The biaxial strain in the (001) plane at which TiRu (CsCl type) reaches a chosen density

The density of TiRu (CsCl type) depends on the biaxial strain in the (001) plane, and the task is to find the setting at which it equals 8.493 g/cm³ within 0.009 g/cm³. All calculations use MACE-MPA-0 in MACE. The calculations are possible at the settings -0.5, 0, +0.5 and +1 % and at no others.

The first calculation, at -0.5 %, gives 8.547 g/cm³.
So far the value is too high. Since stretching a crystal usually lowers its density, the next setting should lie on the side that corrects this, and +0.5 % was chosen. It gave 8.433 g/cm³.
A linear estimate from the last two points puts the target at roughly -0.03 %. The next run is therefore made at 0 %, the nearest available setting, and gives 8.491 g/cm³.
This is within the tolerance, and the search ends here after three runs.